How to screen indium-doped crystals that contain sulfur for a target maximum gap near the Fermi level

This search goes through 9 indium-doped crystals that contain sulfur to find one with a maximum gap near the Fermi level of 1.037 eV, within 0.030 eV. The maximum gap near the Fermi level is calculated with rVV10 in the unnamed code, one candidate at a time. Earlier calculations give the change in volume per atom of each candidate, listed in the table below.

| candidate | crystal structure | defect | change in volume (%) |
|---|---|---|---|
| AlGa7Se5S3 | P3m1 | In-doped, cell of 48 atoms | 0.828 |
| SiS2 | CdI2 type | In-doped, cell of 27 atoms | 3.430 |
| GeS2 | P4_2/nmc | In-doped, cell of 54 atoms | 1.085 |
| Hf2SnSe3S3 | P3m1 | In-doped, cell of 36 atoms | −0.720 |
| Bi4Se3S3 | Pm | In-doped, cell of 40 atoms | 0.328 |
| PtS2 | CdI2 type | In-doped, cell of 27 atoms | 1.038 |
| CdSn5S6 | Pm | In-doped, cell of 24 atoms | −0.969 |
| GeSnSeS | Pm | In-doped, cell of 32 atoms | 0.300 |
| ZrSeS | Cm | In-doped, cell of 36 atoms | −0.009 |

Here a trend helps: among indium-doped crystals that contain sulfur, a larger change in volume per atom mostly goes with a larger maximum gap near the Fermi level, according to earlier results. This guides which candidate to try next.

The first candidate is In-doped AlGa7Se5S3, and its maximum gap near the Fermi level comes out as 0.690 eV.

This is too low, so a crystal with a larger change in volume per atom is taken next: In-doped SiS2, with 3.430 %. It gives 1.040 eV.

This is the crystal we were looking for, so the search is finished.